# Searching crystals that contain cadmium for a target maximum zone-centre phonon frequency without LO shift

Which of 12 crystals that contain cadmium has a maximum zone-centre phonon frequency without LO shift of 492 cm⁻¹, within 20 cm⁻¹? The maximum zone-centre phonon frequency without LO shift is calculated for one candidate at a time with PBEsol in VASP. Known volumes per atom from earlier calculations, one per candidate:

| candidate | volume per atom (Å³) |
|---|---|
| ZnCdSe2 (P6_3mc) | 25.24 |
| CdPb3Te3Se (Pmmm) | 30.52 |
| Cd2PbSeS2 (P3m1) | 28.57 |
| MgCd2O3 (P-3m1) | 11.82 |
| CdHgS2 (R3m) | 25.16 |
| Li2CdSi (Heusler) | 15.31 |
| CdS (wurtzite) | 24.82 |
| CdHF (half-Heusler) | 12.40 |
| Li3Cd (Fm-3m) | 17.69 |
| MgCdO2 (I-42d) | 13.88 |
| Zn2CdSb2 (P-3m1) | 23.37 |
| MgZnCd2S4 (R3m) | 22.81 |

Earlier calculations on crystals that contain cadmium show volumes per atom and maximum zone-centre phonon frequencies without LO shift mostly moving in opposite directions: a larger volume per atom tends to come with a lower maximum zone-centre phonon frequency without LO shift. The search relies on this.

Zn2CdSb2 is calculated first and gives 159 cm⁻¹. The value is too low. Moving to a smaller volume per atom, we take MgCd2O3, whose volume per atom is 11.82 Å³, and obtain 496 cm⁻¹. That matches the target of 492 cm⁻¹, and the search among the crystals stops here.